### Searching films with (110) faces for a wanted electron affinity

Among 12 films with (110) faces, we want one whose electron affinity comes to 7.0 eV, within 0.2 eV. The calculations use LDA in SIESTA 5.4.2, one candidate at a time.

From earlier calculations we already know the mean nearest-neighbour distance of each candidate. Here they are:

```
candidate        crystal structure                     film  mean nearest-neighbour distance (Å)
CsK2I3(110)                      –   10 Å, K at the surface                                3.610
SnPb2TeSe2(110)             I4/mmm                    9.2 Å                                2.981
CsCl(110)                        –  14 Å, Cl at the surface                                3.377
SnO2(110)                   rutile                   13.5 Å                                2.035
Ti2C(110)                    Fd-3m                    4.3 Å                                2.070
Rb2Ag5Br7(110)                   –  14 Å, Rb at the surface                                2.801
CdSe(110)              zinc blende                    8.6 Å                                2.586
Cs5Br2Cl3(110)                   –  14 Å, Br at the surface                                3.432
Mg3Zn2O5(110)                    –   7 Å, Zn at the surface                                2.038
ScInN2(110)                 P4/mmm                   11.5 Å                                2.217
CsRb2I3(110)                     –  10 Å, Rb at the surface                                3.674
AgBr(110)                        –  14 Å, Ag at the surface                                2.739
```

We can use a trend seen in earlier results for films with (110) faces. Those with a larger mean nearest-neighbour distance mostly have a smaller electron affinity, which tells us where to look.

We begin with CsCl(110), and the result is 0.4 eV. That is too low, so next we try a crystal with a smaller mean nearest-neighbour distance: SnO2(110), whose mean nearest-neighbour distance is 2.035 Å. It gives 7.1 eV. This crystal meets the target of 7.0 eV, so no more candidates need to be checked. In total the search took two runs.